Which of 10 films that contain oxygen has an electron affinity of 4.1 eV, within 0.2 eV? We answer this by calculating the electron affinity of one candidate after another with HSE06 in the unnamed code. Structural relaxation had been carried out with LDA before the present calculations.

For each candidate, the band gap from earlier calculations is given below.

```
candidate	crystal structure	film	band gap (eV)
ScInO3(11-20)	R-3	10.7 Å	3.91
CdO(10-10)	wurtzite	15.5 Å	1.17
CaMoO4(001)	I4_1/a	11.1 Å	4.81
Sr2HfSnO6(100)	I4/m	11.3 Å	4.44
Ga2O3(001)	C2/m	22.3 Å	3.02
LuTaO4(010)	Pc	15.1 Å	5.41
TiO2(100)	C2/m	11.5 Å	4.50
La2YScO6(010)	Cm	5.6 Å	3.55
LaYO3(001)	C2/m	11.4 Å	4.70
ZrTi3O8(100)	Cmmm	9.7 Å	3.08
```

Among films that contain oxygen, a larger band gap mostly goes with a smaller electron affinity, according to earlier results. The search uses this trend.

1. The first candidate is LuTaO4(010), with a calculated electron affinity of 3.0 eV.
2. Being below the target, the result calls for a smaller band gap. The next candidate, TiO2(100) at 4.50 eV, gives 4.1 eV.

The search is thus complete after two runs, with this crystal as the result.